The question is which of 11 point defects in crystals that contain aluminium reaches a substitution energy of 1.991 eV, within 0.050 eV. Candidates are calculated one after another using r2SCAN in VASP. Known change in volume per atom of the candidates, taken from earlier calculations:

```
candidate    crystal structure                      defect  change in volume (%)
TaNbAl12Mo2               Pmmm   V-doped, cell of 32 atoms                -0.361
Al2In3P5                   R3m  Sn-doped, cell of 30 atoms                 1.743
Be2AlGaIr4                R-3m  Ge-doped, cell of 32 atoms                 0.205
Al4RhRu3                 Im-3m  Cu-doped, cell of 32 atoms                -0.164
Al6Sb3As2P                P3m1  Si-doped, cell of 48 atoms                -1.258
Al3NiCu                  P-3m1  Li-doped, cell of 30 atoms                 0.534
ZrAl2                 P6_3/mmc  In-doped, cell of 36 atoms                 0.987
Al2Se3                      R3  Sb-doped, cell of 40 atoms                 2.183
Al3Cu2                  I4/mmm  Cd-doped, cell of 25 atoms                 1.715
AlGa5N6                     R3  As-doped, cell of 48 atoms                 3.185
Al                      I4/mmm  Be-doped, cell of 36 atoms                -1.170
```

In point defects in crystals that contain aluminium, change in volume per atom is a useful guide, since earlier results mostly pair a larger change in volume per atom with a higher substitution energy.

1. Si-doped Al6Sb3As2P is calculated first and gives 0.877 eV.
2. To raise the result, the next crystal has a larger change in volume per atom: Li-doped Al3NiCu, at 0.534 %. Its calculation gives 0.801 eV.
3. Li-doped Al3NiCu breaks the rule of thumb: its result lies further from the target. The change in volume per atom does not settle everything, and the search continues. To raise the result, the next crystal has a larger change in volume per atom: Sb-doped Al2Se3, at 2.183 %. Its calculation gives 2.006 eV.

Found after three runs: this crystal is within the tolerance of the target value.